Runs at different values of the pressure were performed with optB88-vdW in SIESTA 5.4.2 in order to bring the density of LiScS2 (R-3m) to 2.85 g/cm³, within 0.02 g/cm³. Only the settings 0, 2, 4 and 8 GPa could be sampled in the runs.

A first run at 0 GPa gives 2.68 g/cm³. It is known that pressure raises the density. With the value so far too low, 4 GPa was therefore calculated next, giving 2.84 g/cm³. This result meets the target within the tolerance. The search was accordingly concluded, two runs having been made in all.